The biaxial strain in its plane at which MoS2 (single layer) reaches a target mean nearest-neighbour distance

At which biaxial strain in its plane does the mean nearest-neighbour distance of MoS2 (single layer) come to 2.4455 Å? We accept results within 0.0020 Å. The calculations use PBE in SIESTA. The runs are limited to 0, +1.5, +3 and +4.5 %.

The first run is at 0 %. It gives 2.4237 Å. The value so far is too low. We know that stretching a crystal usually moves its atoms apart. So the next run used +1.5 %. It gave 2.4349 Å. From the last two runs, a straight line puts the target near +2.9 %. We use +3 %, which is nearest. This gives 2.4469 Å. This result is within the tolerance. The search took three runs in total.

The next table shows every run in the order it was done.

| strain (%) | mean nearest-neighbour distance (Å) |
|---|---|
| 0 | 2.4237 |
| 1.5 | 2.4349 |
| 3 | 2.4469 |